**Finding the thickness of a film with (110) faces at which SrF2 (fluorite) reaches a target mean nearest-neighbour distance**

The question here is at which thickness of a film with (110) faces the mean nearest-neighbour distance of SrF2 (fluorite) reaches 2.44 Å, within 0.01 Å. Calculations with r2SCAN in VASP are used to answer it. Within this work, runs are possible at 4.1, 8.2, 12.2 and 16.3 Å and at no other settings.

First, 16.3 Å is tried, giving 2.47 Å. A value that is too high at an end of the range leaves just one direction to go. So the search moves to 12.2 Å. This run gives 2.46 Å. The direction was right but the step too small, so the run continues further at 8.2 Å, which yields 2.44 Å. Here the tolerance is met, and the search stops after three runs in total.